Here, PET-OMAD-S calculations in UPET locate the share of Pb replaced by Al that gives Pb (fcc) a volume per atom of 24.0 Å³ to within 0.7 Å³. Runs are possible at 0, 25, 50, 75 and 100 % only.

The initial setting is 25 %, and the result is 27.6 Å³. Too high so far. Since one run cannot show the direction, the search tries 75 % next, which gives 20.4 Å³. The last two runs, joined by a straight line, point to about 50 %. The search takes 50 %, the nearest available, and obtains 24.1 Å³. This lies within the tolerance, so the search stops here.

The table below lists every run described above, in the order of execution.

```
share replaced (%)	volume per atom (Å³)
25	27.6
75	20.4
50	24.1
```